# Adjustment of biaxial strain in the (010) plane toward a set volume per atom for Ta2WCN2 (Pm)

At which biaxial strain in the (010) plane does the volume per atom of Ta2WCN2 (Pm) come to 11.65 Å³, within 0.04 Å³? This was answered with PBE calculations in Quantum ESPRESSO. Runs were possible only at -2.4, -1.2, 0, +1.2 and +2.4 %.

Run 1 was made at 0 % and gave 11.45 Å³. The last value came out too low. As stretching a crystal usually gives it more volume, the appropriate side was clear, and +1.2 % produced 11.67 Å³. The tolerance was met at this point, and the search for 11.65 Å³ was complete.